Which of 11 crystals of space group P3m1 has an effective hole mass of 0.286 mₑ, within 0.020 mₑ? We calculate the effective hole mass one candidate at a time with r2SCAN in VASP. Structural relaxation was done beforehand, with PBE.

The candidates and their minimum direct gap, as found in earlier calculations, are these:

```
candidate   minimum direct gap (eV)
Na3Li3Bi2                      0.62
LuBiO3                         2.35
Na3Li3Sb2                      1.50
MgCd5Se3S3                     1.29
YAl2InN4                       1.82
Na3Li3P2                       1.66
Sc2AlInN4                      2.32
CaTiSeO2                       1.62
GaAl3N4                        3.71
Al6Sb2As3P                     0.79
Na3Li3As2                      1.23
```

Among crystals of space group P3m1, a larger minimum direct gap has mostly gone with a larger effective hole mass in earlier results, and this guides which candidate we try.

First up is Na3Li3As2, which gives 0.448 mₑ.

That result is too high, so a crystal with a smaller minimum direct gap comes next: Na3Li3Bi2, whose minimum direct gap is 0.62 eV. It gives 0.215 mₑ.

The linear estimate from the last two results points to a minimum direct gap near 0.81 eV. The nearest remaining crystal is Al6Sb2As3P (0.79 eV), which gives 0.286 mₑ.

After three runs, Al6Sb2As3P turns out to meet the target, with a value of 0.286 mₑ.